## Finding the biaxial strain in the (001) plane that gives ZrO2 (P4_2/nmc) a chosen maximum zone-centre phonon frequency without LO shift

The question was at which biaxial strain in the (001) plane the maximum zone-centre phonon frequency without LO shift of ZrO2 (P4_2/nmc) reached 671.9 cm⁻¹, within 4.0 cm⁻¹. We answered it with PBE calculations in VASP. The available settings were -3.6, -2.4, -1.2 and 0 %. No others could be used.

First we tried 0 %. That gave 621.2 cm⁻¹. The first run had used the setting at one end of the range. Its result was too low. Only settings on one side were left. The next was -1.2 %. It gave 646.4 cm⁻¹. A linear estimate put the target at about -2.4 %. The next run used -2.4 %, the nearest setting. Result: 671.0 cm⁻¹. This lay within the tolerance of the target, so we stopped.